The task is to find, among 14 crystals of three elements, a crystal with a minimum direct gap of 3.31 eV, within 0.10 eV. Candidates are calculated one after another with revPBE in FLEUR. All structures were first relaxed with PBE, and the calculations were then performed on them.

The following table gives the known mean atomic mass of every candidate.

| candidate | mean atomic mass (u) |
|---|---|
| ScAlN2 (P3m1) | 25 |
| Zr2TiO6 (P-3m1) | 36 |
| AlB3N4 (R3m) | 14 |
| Pb2TeSe (R-3m) | 155 |
| GaInO3 (R-3) | 47 |
| Al2CdTe4 (spinel) | 97 |
| ScInO3 (R3c) | 42 |
| AlGaO3 (R32) | 29 |
| Sc5InN6 (C2/m) | 35 |
| Sc2InN3 (I4/mmm) | 41 |
| TlSbTe2 (R-3m) | 145 |
| HfSn3S8 (R-3m) | 66 |
| BaMg2Sb2 (P-3m1) | 86 |
| Na4Br3Cl (Pm-3m) | 46 |

In earlier results for crystals of three elements, the mean atomic mass and the minimum direct gap mostly move in opposite directions: a higher mean atomic mass goes with a smaller minimum direct gap. This is used to select the next candidate.

The search opens with GaInO3. Its minimum direct gap is 1.78 eV.

The result falls short of the target. The next candidate therefore has a lower mean atomic mass: ScAlN2 (25 u), which gives 3.29 eV.

ScAlN2 meets the target with 3.29 eV.